**Searching crystals of space group P4mm for a wanted band gap**

Which of 9 crystals of space group P4mm has a band gap of 3.3 eV, within 0.1 eV? We calculate the band gap with r2SCAN in the unnamed code, one candidate at a time.

We already know the volume per atom of every candidate from earlier calculations. Here they are.

```
candidate	volume per atom (Å³)
Al3Cu	14.7
CaO	12.2
GdO	13.4
KTaO3	12.7
PbTiO3	13.2
KNbO3	13.0
SnSe	27.3
GdN	13.8
TiCo	13.3
```

Earlier results for crystals of space group P4mm give a useful rule. A larger volume per atom mostly comes with a smaller band gap. So the volume per atom guides the choice.

First candidate: SnSe. Result: 0.3 eV.

Since the result is too low, we choose a crystal with a smaller volume per atom. This is Al3Cu, at 14.7 Å³. Its result is 0.0 eV.

For Al3Cu, the value moved the wrong way. The volume per atom alone does not decide the result. We continue. Since the result is too low, we choose a crystal with a smaller volume per atom. This is CaO, at 12.2 Å³. Its result is 3.3 eV.

The result is within the tolerance of the target. We have found the crystal.